Which of these 12 crystals that contain indium has a formation energy of -1.32 eV/atom, within 0.09 eV/atom? We calculate the formation energy one candidate at a time with PBE in VASP 6.6.1.

Here is the mean nearest-neighbour distance of every candidate, as found in earlier calculations.

```
candidate     structure  mean nearest-neighbour distance (Å)
InHF2            P4/mmm                                1.994
In2AsPO8             C2                                1.716
ScInO3         P6_3/mmc                                2.106
Y4InPd4Bi          P4/m                                2.880
AlGaIn3Sb4As         Cm                                2.687
HfTiInCuO6           R3                                1.997
Na2In3Sn3          Pmmm                                3.316
InCu2Ag          P4/mmm                                2.765
InAuSn2           P-3m1                                2.928
ScAl2InN4           I-4                                1.973
Y4Sc2AlInN8          P1                                2.183
In4BiSb3          P-4m2                                2.891
```

Among crystals that contain indium, a larger mean nearest-neighbour distance has mostly gone with a higher formation energy in earlier results, so that is our guide here. Starting with Na2In3Sn3, we get a formation energy of -0.10 eV/atom. To bring the value down to the target, we chose a crystal with a smaller mean nearest-neighbour distance, namely AlGaIn3Sb4As at 2.687 Å. The result is -0.15 eV/atom. Too high. Going to a smaller mean nearest-neighbour distance, we tried HfTiInCuO6 (1.997 Å) and got -2.32 eV/atom. Drawing a straight line through the two latest results, the target should sit at a mean nearest-neighbour distance of roughly 2.315 Å. Among those left, Y4Sc2AlInN8 is nearest at 2.183 Å. Its result is -1.35 eV/atom. That matches the target of -1.32 eV/atom, so this crystal is our answer and the search is done.